This search looked for the biaxial strain in the (001) plane that gave GeSn3O8 (I-42m) a minimum direct gap of 2.007 eV, within 0.030 eV. The minimum direct gap was calculated with r2SCAN, using the unnamed plane-wave code. The crystal structures used here had been relaxed beforehand with PBEsol. Runs were possible only at the settings -2.4, -1.2, 0, +1.2 and +2.4 %, so the calculations were limited to these values.

The search began at 0 %, with a result of 1.758 eV. The value was below the target. Since one run could not show the direction, a second run was made at -2.4 %, which gave 2.020 eV. This result was close enough to the target of 2.007 eV, and the search was stopped after two runs. From an interpolation between the runs, exactly 2.007 eV would be reached at about -2.28 %.